Which of these 10 crystals of four elements has a mean nearest-neighbour distance of 2.40 Å, within 0.04 Å? We find out by calculating one candidate after another with LDA in CP2K.

Each candidate with its mean atomic mass, which we already have:

| candidate | mean atomic mass (u) |
|---|---|
| AlGe2SbSe5 (P3m1) | 76.54 |
| InGeSbTe4 (R3m) | 117.09 |
| MnNiSeS (Pmc2_1) | 56.17 |
| Mg2Hg2Te3Se (Pm) | 113.95 |
| AlGa2As2P (Imm2) | 57.87 |
| CdAgPO4 (Cmcm) | 45.04 |
| Al2Ga2SbAs3 (Pm) | 67.49 |
| AlIn3Sb3As (R3m) | 101.46 |
| Al2Ga3AsN4 (R3m) | 39.41 |
| Si3GeSn2N8 (Cc) | 36.17 |

Earlier results on crystals of four elements link the two properties. Where the mean atomic mass is higher, the mean nearest-neighbour distance is mostly larger as well, and this guides which candidate to try.

The first crystal calculated is Al2Ga3AsN4. Result: 1.96 Å. Too low, so we go to a higher mean atomic mass: AlGe2SbSe5 (76.54 u), which gives 2.67 Å. A straight line through the last two results puts the target at a mean atomic mass of about 62.42 u. Of the candidates left, AlGa2As2P comes nearest, at 57.87 u, and gives 2.40 Å. That fits, so the search stops with this crystal after three runs.